Finding a crystal with a given estimated Vickers hardness among crystals that contain gallium

Among 12 crystals that contain gallium, we look for one with an estimated Vickers hardness of 6.09 GPa ± 0.10 GPa. Candidates are calculated one by one with PET-OMat-S in UPET 0.3.1.

From earlier calculations, the candidates have the following formation energies:

| candidate | structure | formation energy (eV/atom) |
|---|---|---|
| GaIn2AsP2 | Cc | −0.27 |
| Al3GaIn2Sb2As4 | Cm | −0.27 |
| Al3GaB2As4P2 | Cm | −0.21 |
| Ga8Sb7P | P3m1 | −0.15 |
| Ga5BAs6 | P3m1 | −0.17 |
| AlGa2BP2N2 | Pm | −0.38 |
| AlGa4AsP4 | Imm2 | −0.43 |
| Ga2InSbAs2 | I-4m2 | −0.21 |
| Al5Ga2InAs6P2 | Pm | −0.43 |
| Ga2In2As3N | Pm | −0.09 |
| Al3Ga2InSb6 | P3m1 | −0.12 |
| Ga2In3As3P2 | Imm2 | −0.26 |

The choice follows a trend from earlier results for crystals that contain gallium: where the formation energy is higher, the estimated Vickers hardness is mostly lower.

We begin with Al3GaB2As4P2. Its estimated Vickers hardness comes out as 7.61 GPa.

The value is too high. Moving to a higher formation energy, we take Al3Ga2InSb6, whose formation energy is −0.12 eV/atom, and obtain 3.71 GPa.

A straight line through the two latest results reaches the target at a formation energy near −0.17 eV/atom. Ga5BAs6 has the closest formation energy of the remaining crystals, −0.17 eV/atom, and yields 6.15 GPa.

This crystal is the one that was looked for, so the search ends after three runs.